The task is to find the biaxial strain in the (0001) plane that gives ZnCdO2 (P3m1) a volume per atom of 14.795 Å³, to within 0.030 Å³. The runs use SevenNet-0+D3(BJ) in SevenNet 0.13.0. Calculations are available only at the following settings: 0, +1.5, +3 and +4.5 %.

At 0 %, the result is 14.283 Å³. The value so far is too low. Since stretching a crystal usually gives it more volume, the next run moves to +3 %, which gives 14.665 Å³. The last two runs, joined by a straight line, point to about +4.0 %. The run at +4.5 %, the nearest setting, gives 14.800 Å³. That falls within the tolerance, which ends the search. It took three runs in total.

The following table summarises each of these runs in the order in which they were made.

```
strain (%),volume per atom (Å³)
0,14.283
3,14.665
4.5,14.800
```